## A target mean nearest-neighbour distance among crystals that contain tellurium

The task is to pick, from 10 crystals that contain tellurium, one with a mean nearest-neighbour distance of 3.30 Å, allowing 0.04 Å either way. The mean nearest-neighbour distance of each candidate is calculated with MACE-MPA-0 in MACE, one at a time. For each candidate we already know the mean atomic mass, as the following table shows.

```
candidate      structure  mean atomic mass (u)
WTeO6               Pmma                  50.9
Sr4Te3Se           Pm-3m                 101.5
TiCdTeO2          P4/mmm                  64.0
Zn6CdTe5Se2          R3m                  92.9
Ca2GaAgTe4         I-42m                  96.0
AlAgTe2            I-42d                  97.5
Mg3MnTe4           P-4m2                  79.8
ZnTe         zinc blende                  96.5
MoTe3O12           Im-3m                  41.9
NaAlTe2           I4/mcm                  76.3
```

Our choice was guided by earlier results for crystals that contain tellurium, which show that those with a higher mean atomic mass mostly also have a larger mean nearest-neighbour distance.

1. The first candidate is Mg3MnTe4, and its mean nearest-neighbour distance comes out as 2.80 Å.
2. That lies below the target, so we move to Sr4Te3Se, which has a higher mean atomic mass of 101.5 u. The calculation gives 3.31 Å.

This crystal is therefore the one we set out to find, with 3.30 Å as the target, and no further candidates needed checking.